Which of the crystals that contain arsenic has the maximum zone-centre phonon frequency without LO shift we are after?

We have 10 crystals that contain arsenic and want one whose maximum zone-centre phonon frequency without LO shift is 353.0 cm⁻¹, give or take 9.0 cm⁻¹. The maximum zone-centre phonon frequency without LO shift is calculated with GPAW 26.7.0 at the PBEsol level, one crystal at a time.

For every candidate we already know the mean atomic mass, as shown in the following table.

| candidate | mean atomic mass (u) |
|---|---|
| Ca2Y2As2C (P-6m2) | 59.97 |
| Al2InAsP2 (Imm2) | 50.94 |
| Ga3AlAs4 (Amm2) | 66.98 |
| AlGa5As6 (Cm) | 68.76 |
| Ga2CdSnAs4 (I-42m) | 83.78 |
| Al4AsP3 (P-4m2) | 34.47 |
| In4AsP3 (Cm) | 78.39 |
| CsSn2AsBr2 (P-6m2) | 100.84 |
| B2BiAs (P-4m2) | 76.38 |
| ZnSnAsP (I2_12_12_1) | 72.50 |

A helpful pattern from earlier results on crystals that contain arsenic is that a higher mean atomic mass usually comes with a lower maximum zone-centre phonon frequency without LO shift. We follow it when choosing. We start with CsSn2AsBr2, whose maximum zone-centre phonon frequency without LO shift comes out as 157.5 cm⁻¹. That is too low, so we pick a crystal with a lower mean atomic mass: ZnSnAsP, whose mean atomic mass is 72.50 u. It gives 323.7 cm⁻¹. The last two results define a straight line that reaches the target at a mean atomic mass of about 67.50 u. Ga3AlAs4, with 66.98 u, is the closest of the remaining crystals, and it gives 361.1 cm⁻¹. That is close enough to the target of 353.0 cm⁻¹, so the search ends with this crystal.